In this section I look for the strain along [001] under uniaxial stress that brings the volume per atom of Mg3ZnO4 (P4/mmm) to 9.41 Å³, within 0.01 Å³, with calculations done in UPET at the PET-OMAD-S level. Only the settings -4.5, -3, -1.5 and 0 % were available for the runs.

The search begins at 0 %, where the result is 9.47 Å³.

Physics gives a clear hint here: stretching a crystal usually gives it more volume. With the value too high, the next setting to try was -1.5 %, and it produced 9.41 Å³. This meets the target of 9.41 Å³ within the tolerance, which brought the search to an end.